Ge3Sn3N8 (Imm2): finding the share of Ge replaced by Si that gives a target density

Using PBEsol in VASP 6.6.1, we searched for the share of Ge replaced by Si at which Ge3Sn3N8 (Imm2) has a density of 7.0 g/cm³, within 0.1 g/cm³. Only 0, 33.3, 66.7 and 100 % are available as settings for the runs.

We started at 33.3 %. This gives 6.7 g/cm³. The value falls short of the target. A second run at 0 % gives 7.0 g/cm³. This lies within the tolerance, which ends the search after two runs.